Target minimum direct gap for ZnCdSeS (Pmm2): search over strain along [010] under uniaxial stress

The strain along [010] under uniaxial stress is sought at which ZnCdSeS (Pmm2) has a minimum direct gap of 0.918 eV, to within 0.004 eV. The minimum direct gap is calculated with PBE using PySCF 2.15.1. The geometries used here had been relaxed with PBEsol. Calculations are available only at the following settings: 0, +1.2, +2.4 and +3.6 %.

The first run, at 0 %, gives 0.997 eV.

The first run used the extreme setting at one end of the available range, and its value was already too high. Only settings on one side of it could therefore bring the value down, and the next run used +1.2 %, which gave 0.971 eV.

A straight line through the last two runs reaches the target at about +3.6 %. The nearest available setting is +3.6 %, which gives 0.916 eV.

This is within the tolerance, and the search was stopped after three runs.